## Searching crystals that contain mercury for a chosen entropy at 298 K

The goal is a crystal with an entropy at 298 K of 39.55 J/(K·mol of atoms), within 0.80 J/(K·mol of atoms), from a pool of 13 crystals that contain mercury. Calculations with PBEsol, run in VASP 6.6.1, check the candidates one by one. The following table lists the mean nearest-neighbour distance of the candidates, known from earlier calculations.

| candidate | mean nearest-neighbour distance (Å) |
|---|---|
| HgTe (zinc blende) | 2.82 |
| SrHgO2 (R-3m) | 2.11 |
| Ag2HgI4 (P-42m) | 2.79 |
| Hg4TeS3 (P-43m) | 2.60 |
| ZnHg3S4 (P-43m) | 2.42 |
| CdHgS2 (R3m) | 2.53 |
| ZnHgS2 (R3m) | 2.38 |
| BaSr2Hg3 (P-3m1) | 3.40 |
| Zn2HgTeS2 (P3m1) | 2.43 |
| CdHgTeSe (Pmm2) | 2.70 |
| Cu2HgI4 (P-42m) | 2.62 |
| ZnCd2HgSe4 (P-4m2) | 2.57 |
| Cd2HgSe3 (I-4m2) | 2.64 |

A pattern from earlier results for crystals that contain mercury helps here: those whose mean nearest-neighbour distance is larger mostly have an entropy at 298 K that is higher.

For Ag2HgI4, the first candidate, the result is 55.81 J/(K·mol of atoms).

The result lies above the target. We move to a crystal with a smaller mean nearest-neighbour distance, SrHgO2 (2.11 Å), and get 31.28 J/(K·mol of atoms).

A straight line through the last two results puts the target at a mean nearest-neighbour distance of about 2.34 Å. Of the crystals left, ZnHgS2 comes nearest, at 2.38 Å, and gives 36.53 J/(K·mol of atoms).

A linear estimate from the last two results points to a mean nearest-neighbour distance near 2.54 Å. The closest remaining candidate is CdHgS2, with 2.53 Å, and its result is 39.62 J/(K·mol of atoms).

The value lies within the tolerance, which makes this crystal the answer to the search.